The task is to find, among 10 crystals of space group Cmmm, a crystal whose band gap is 0.49 eV to within 0.10 eV. I run PBEsol calculations in Quantum ESPRESSO 7.5 for one candidate after another. The table shows the formation energy of the candidates, taken from earlier calculations.

| candidate | formation energy (eV/atom) |
|---|---|
| TaAl6W | -0.21 |
| Ag6ICl5 | -0.40 |
| YTlBr4 | -1.64 |
| BaSrZr2O6 | -3.36 |
| Fe2CoNi | 0.00 |
| Fe2PdPt | -0.15 |
| MnFePdPt | -0.04 |
| YInN2 | -0.87 |
| Ge3SnS4 | -0.32 |
| KAl2TlCl8 | -1.48 |

Earlier results for crystals of space group Cmmm show that those with a higher formation energy mostly have a smaller band gap. I use this to guide my choice.

For Fe2CoNi, the first crystal I calculate, the result is 0.00 eV.

The result lies below the target. Next I take Ag6ICl5, with a lower formation energy of -0.40 eV/atom, and obtain 0.51 eV.

With this crystal I have found the one with 0.49 eV, after two runs in all.